Cs3P2Cl9 (P-3m1): the share of Cl replaced by Br that gives a wanted density

We searched for the share of Cl replaced by Br that brings the density of Cs3P2Cl9 (P-3m1) to 3.72 g/cm³ within 0.06 g/cm³, using r2SCAN in VASP 6.6.1. The calculations are limited to 0, 11.1, 44.4, 77.8 and 100 %.

Starting at 77.8 %, we obtain 3.84 g/cm³. That is too high, and one run does not show which way to go, so a second run follows at 11.1 %. It gives 3.16 g/cm³. The target lies between the results at 11.1 % and 77.8 %, so the next run is at 44.4 %. It gives 3.52 g/cm³. No setting meets the target. 44.4 % and 77.8 % are neighbouring settings whose results bracket 3.72 g/cm³, but neither is within tolerance. The closest is 77.8 %, with 3.84 g/cm³, and a straight line between the two reaches the target at about 65 %.